Calculations with PET-OMat-S in UPET 0.3.1 were run to find the pressure that brings the lattice parameter c of CoNi6Pd (R-3m) to 19.734 Å, within 0.030 Å. Only the following settings are available for the runs: 0, 5, 10 and 20 GPa.

Starting at 10 GPa, the calculation yields 19.431 Å. Because pressure usually shortens the lattice parameters, a value that is too low calls for a move toward 5 GPa. The run there gives 19.577 Å. The last two runs, joined by a straight line, point to about −0.4 GPa. Taking the nearest setting, 0 GPa, gives 19.742 Å. The target of 19.734 Å is met within the tolerance, and no further runs are needed.